At what pressure does GeC (P3m1) reach a lattice parameter c of 13.072 Å, to within 0.020 Å? To find out, we run PET-OMat-S calculations in UPET at several settings. You can choose from 0, 5, 10 and 20 GPa. Other settings cannot be run.

To begin, we calculate at 0 GPa. The result is 13.318 Å.

Running 5 GPa next gives 13.191 Å. This setting was chosen because the value was too high and pressure usually shortens the lattice parameters.

The last two results, joined by a straight line, point to about 9.7 GPa. Running at the nearest available setting, 10 GPa, gives 13.079 Å.

That is close enough to 13.072 Å, and the search ends after three runs.